Search among crystals of space group Cmmm for a given mean nearest-neighbour distance

Which of 16 crystals of space group Cmmm has a mean nearest-neighbour distance of 2.3401 Å, within 0.0300 Å? The mean nearest-neighbour distance is calculated with LDA in GPAW, one candidate at a time. For each candidate, the mean atomic mass is already available:

| candidate | mean atomic mass (u) |
|---|---|
| TiTaSi2 | 71.25 |
| RuW | 142.45 |
| CuPt3 | 162.20 |
| VCoSe4 | 70.96 |
| ZrSnO4 | 45.66 |
| Al7Ag | 37.09 |
| MgBeC4 | 13.56 |
| LiInBr4 | 73.56 |
| NbWMo2 | 117.16 |
| Ti4Si3Ge | 43.54 |
| ZrHfNi4Si4 | 61.68 |
| NiCu3 | 62.33 |
| TiVSi2 | 38.74 |
| TiMo3 | 83.93 |
| ZrSiO4 | 30.55 |
| Co3NiSi8 | 38.35 |

Earlier results for crystals of space group Cmmm show that those with a higher mean atomic mass mostly have a larger mean nearest-neighbour distance. This guides the choice among the candidates.

First comes TiTaSi2. Its mean nearest-neighbour distance is 2.5419 Å. Too high, so the search moves to a lower mean atomic mass. The choice is ZrSnO4, with 45.66 u, which gives 2.0528 Å. A straight line through the last two results puts the target at a mean atomic mass of about 60.69 u. Of the crystals left, ZrHfNi4Si4 comes nearest (61.68 u) and gives 2.3499 Å. This crystal meets the target of 2.3401 Å within the tolerance and is the one that was looked for.